At what share of Co replaced by Mn does the formation energy of Fe4Co3Pt (P4/mmm) come to 0.05 eV/atom, within 0.01 eV/atom? Calculations with PBE in VASP provide the answer. I could run the calculations only at the following settings: 0, 33.3, 66.7 and 100 %.

My first calculation was made at 0 % and gave -0.05 eV/atom. At the extreme setting used first, the result came out too low. This left settings on one side only, and the following run, at 33.3 %, gave -0.01 eV/atom. The direction was correct, the distance not. At 100 %, further along, the result was 0.07 eV/atom. The results at 33.3 % and 100 % enclose the target. A run at 66.7 %, between them, gave 0.04 eV/atom. This is within the tolerance, so the search ended there after four runs.